BeO (P4_2/mnm): mean nearest-neighbour distance against biaxial strain in the (001) plane

This section determines, by PBEsol calculations in VASP, the biaxial strain in the (001) plane that brings the mean nearest-neighbour distance of BeO (P4_2/mnm) to 1.6160 Å within 0.0004 Å. The set of permitted settings is restricted to -1, -0.5, 0, +0.5 and +1 %.

A first calculation at -1 % returns 1.6140 Å. The setting 0 % is chosen next, since the value so far is too low and stretching a crystal usually moves its atoms apart. The calculation at 0 % gives 1.6180 Å.

A straight line through the last two runs reaches the target at about -0.50 %. The nearest available setting is -0.5 %, which gives 1.6160 Å. The tolerance is met, and no further runs are needed. The search took three runs.